Tuning Ga4As3P (Amm2) to a wanted minimum direct gap by varying the biaxial strain in the (001) plane

We want the biaxial strain in the (001) plane at which Ga4As3P (Amm2) has a minimum direct gap of 0.76 eV, give or take 0.03 eV. The runs below use r2SCAN in the unnamed plane-wave code. The settings available are -3, -1.5, 0, +1.5 and +3 %. No other values can be run.

At 0 % the result is 1.23 eV.

Too high, but a single run doesn't show the trend. A second run at −1.5 % gives 1.30 eV.

That step went the wrong way, so the next run is on the other side, at +1.5 %. It gives 1.00 eV.

The linear estimate through the last two runs is about +3.9 %. Running the nearest setting, +3 %, gives 0.76 eV.

That is within the tolerance, so the search stops here.

To keep things easy to follow, all runs are collected below in the order they were done.

| strain (%) | minimum direct gap (eV) |
|---|---|
| 0 | 1.23 |
| −1.5 | 1.30 |
| 1.5 | 1.00 |
| 3 | 0.76 |